The target for Ti4TaNb2Al9 (Pmmm) is a density of 5.017 g/cm³, within 0.010 g/cm³. The setting to find is the biaxial strain in the (010) plane, and PET-OMat-S calculations in UPET are used for it. The choice is limited to 0, +1, +2 and +3 %. Settings in between can't be run.

A first run at 0 % comes out at 5.073 g/cm³. The value so far is too high. Since stretching a crystal usually lowers its density, the next setting to try is +1 %. It gives 5.011 g/cm³. Good enough. The search is finished. By interpolation between the runs, the exact target of 5.017 g/cm³ would lie at about +0.90 %.